The task is to find, among 9 crystals of space group R32, a crystal whose density is 7.015 g/cm³. A deviation of 0.200 g/cm³ is allowed. The calculations use PBE in VASP 6.6.1, one crystal after another. We start from the mean atomic mass, which is known for all candidates:

```
candidate   mean atomic mass (u)
LuScAl2O6                     37
TiO2                          27
CrBiO3                        62
GaInO3                        47
NaBe2BO3F2                    15
Sc2TiAlO6                     26
Mn3Au3O8                      63
BaAl2SnO6                     41
TiFeO3                        30
```

For crystals of space group R32, earlier results link the two properties: a higher mean atomic mass mostly comes with a higher density. This tells us which candidate to try. For LuScAl2O6, the first candidate, we get 6.217 g/cm³. The value is below the target. The next candidate should have a higher mean atomic mass. We take GaInO3, whose mean atomic mass is 47 u. The result is 6.628 g/cm³. By a linear estimate, the target needs a mean atomic mass of about 56 u. The nearest crystal left is CrBiO3, with 62 u. Its value is 7.775 g/cm³. Summary of the search. Lower bound on the mean atomic mass: 47 u. Upper bound: 62 u. Both bounds follow from the results so far and the search rule. Untried candidates in this range: none. Closest result: GaInO3, with 6.628 g/cm³.